Lattice parameter a of Fe3Ni2 (C2/m) as a function of share of Fe replaced by Mo

The question addressed here is which share of Fe replaced by Mo gives Fe3Ni2 (C2/m) a lattice parameter a of 11.7772 Å, with a tolerance of 0.0500 Å. The answer is obtained from PET-OMat-S calculations in UPET. Runs can be carried out at 0, 33.3, 66.7 and 100 % only.

The first run, at 100 %, gives 12.5450 Å. With the first run placed at the limit of the range and its value above the target, the choice of direction is fixed. The workflow proceeds to 66.7 %, for which the result is 12.1844 Å. Fitting a straight line to the two most recent runs gives an estimate of about 29 %. The nearest setting that can be used is 33.3 %, where the result is 11.8039 Å. This result is within the tolerance, and the search ends after three runs.